The pressure giving BaLaSn2O6 (R32) a lattice parameter a of 5.868 Å (within 0.007 Å) is sought. Each run uses PBE in VASP. Runs are available only at 0, 3, 6 and 12 GPa.

Initial setting 0 GPa, result 6.002 Å. 6 GPa was chosen next because pressure usually shortens the lattice parameters and the value so far is too high. It gives 5.930 Å. From a linear fit to the last two runs, target near 11.2 GPa. Closest setting 12 GPa gives 5.871 Å. That meets the tolerance. No further runs needed.